A search over the pressure for the mean nearest-neighbour distance of AlGaIn2S6 (P-6m2)

This section determines the pressure for which AlGaIn2S6 (P-6m2) attains a mean nearest-neighbour distance of 2.428 Å, to within 0.001 Å, using r2SCAN calculations in VASP 6.6.1. It should be kept in mind that the runs are restricted to the settings 0, 0.5, 1, 1.5 and 2 GPa.

At 0 GPa, the first run gives a value of 2.441 Å. Pressure usually brings the atoms closer together, as is known from physics. With the current value too high, this fixes the side on which the next setting lies, and 0.5 GPa was therefore run. Its result was 2.436 Å.

A straight line through the last two results reaches the target at about 1.30 GPa. The nearest available setting is 1.5 GPa, which gives 2.426 Å. With the target somewhere between the values at 0.5 GPa and 1.5 GPa, the search continues at 1 GPa, where the result is 2.431 Å. The search ends without a setting that meets the target of 2.428 Å. It lies between the results of 1 GPa and 1.5 GPa, two neighbouring settings, and neither is close enough. The nearer one is 1.5 GPa, which gives 2.426 Å. Joining the two results by a straight line, one would expect to reach the target at about 1.30 GPa.